Adjusting the biaxial strain in the (100) plane to obtain a chosen mean nearest-neighbour distance for SiGe3O8 (Cmmm)

This part of the report searches for the biaxial strain in the (100) plane that gives SiGe3O8 (Cmmm) a mean nearest-neighbour distance of 1.856 Å, within 0.001 Å, based on calculations with PBE in VASP. Only the settings 0, +0.5, +1 and +1.5 % were available for the runs.

The first run, at 0 %, gives 1.847 Å. It is known that stretching a crystal usually moves its atoms apart. As the current value was too low, this pointed towards +0.5 %, and that run returned 1.852 Å. Drawing a straight line through the last two results, the target would be reached at about +0.90 %. The closest setting available is +1 %, and it gives 1.856 Å. As this falls within the allowed deviation from 1.856 Å, the search stopped here, having taken three runs in total.